# Target effective electron mass in crystals of four elements: candidate search

Among 10 crystals of four elements, one with an effective electron mass of 0.45 mₑ ± 0.02 mₑ is sought. Each candidate is calculated in turn, using PBEsol in GPAW 26.7.0.

For each candidate, the minimum direct gap is already available from earlier calculations. Values are listed below.

| candidate | structure | minimum direct gap (eV) |
|---|---|---|
| LiMgHBr2 | P2/m | 4.0 |
| Mg2Pb3SeS4 | Imm2 | 1.0 |
| Mg2ZrTiO6 | Fm-3m | 1.2 |
| AlCuTeS | I2_12_12_1 | 0.7 |
| CaTiPb2O6 | P4mm | 1.9 |
| LiAgB2H8 | P3m1 | 3.5 |
| ZnH8Br2N4 | C2/m | 4.4 |
| AlGa3SbAs3 | Cm | 0.3 |
| Mn2CuBiSe4 | Cm | 0.7 |
| BaHfN2O8 | P-3m1 | 3.1 |

The choice relies on earlier results for crystals of four elements: where the minimum direct gap is larger, the effective electron mass is mostly larger.

1. First candidate: AlGa3SbAs3. Its effective electron mass is 0.04 mₑ.
2. That is too low. Next comes a crystal with a larger minimum direct gap: BaHfN2O8, at 3.1 eV. It gives 0.71 mₑ.
3. Linear estimate: target at minimum direct gap ≈ 2.0 eV. The closest remaining candidate, CaTiPb2O6 at 1.9 eV, gives 0.39 mₑ.

No remaining candidate has a minimum direct gap between 1.9 eV and 3.1 eV, the range implied by the results so far and by the search rule. The search therefore ends without a match. Closest value: 0.39 mₑ, for CaTiPb2O6.